## Selecting from crystals that contain gallium by band gap

Among 12 crystals that contain gallium, the search is for one with a band gap of 1.2 eV within 0.2 eV, using mBJ calculations in VASP, one candidate at a time. Relaxation of the crystal structures had been done beforehand with PBE. Known in advance, the mean atomic mass of the candidates is shown below.

```
candidate,structure,mean atomic mass (u)
Zn3Ga2O6,R3m,39.2
Ga2InP3,Cmc2_1,57.9
Y2AlGaN4,Pmm2,41.3
ZnAlGaO4,R3m,32.3
Al3GaO6,Cm,24.7
Ga3InO6,Pc,42.0
Sc2Al2GaN5,C2/m,28.4
GaInN2,P-4m2,53.1
AlGaIn3Sb5,Cm,105.0
Al3GaO6,R-3,24.7
GaInAsP,Pmm2,72.6
Al2Ga2AsP3,Pm,45.2
```

The choice draws on earlier results for crystals that contain gallium: those with a higher mean atomic mass mostly show a smaller band gap.

The search opens with Al2Ga2AsP3, which gives 2.2 eV.

Since the result is above the target, the next candidate has a higher mean atomic mass. The choice is Ga2InP3 (57.9 u), which gives 2.1 eV.

The value lies above the target, so the search turns to a higher mean atomic mass and takes GaInAsP, at 72.6 u. This gives 1.0 eV.

Thus the crystal being looked for is found after three runs.